The question: which of 13 crystals that contain silver has a density of 9.9 g/cm³, within 0.4 g/cm³? The density is calculated with PBE in VASP, for one candidate at a time. The mean atomic mass of each candidate is known in advance. Here it is.

| candidate | structure | mean atomic mass (u) |
|---|---|---|
| Cs2InAgCl6 | Fm-3m | 70 |
| ZrCrAgTe4 | P2/m | 109 |
| Co3Ag2Ru | P3m1 | 82 |
| Rb5Ag3 | P3m1 | 94 |
| TiAlNiAg | P4mm | 60 |
| Zr2AgSbO6 | P4/mmm | 51 |
| Ag3Au3Sn2 | Pm | 144 |
| AgPt | WC type | 151 |
| AlNi2Ag | P3m1 | 63 |
| TiGa2Ag | I-4m2 | 74 |
| CuAg2TeS3Cl | Cm | 67 |
| Rb2InAgCl6 | Fm-3m | 61 |
| AlAgAu | R3m | 111 |

Earlier results for crystals that contain silver show a pattern. Those with a higher mean atomic mass mostly have a higher density. This guides our choice. First up is AlNi2Ag, with a result of 7.7 g/cm³. Too low. The next candidate should have a higher mean atomic mass. We take Co3Ag2Ru (82 u), which gives 9.9 g/cm³. That matches 9.9 g/cm³. The search ends after two runs.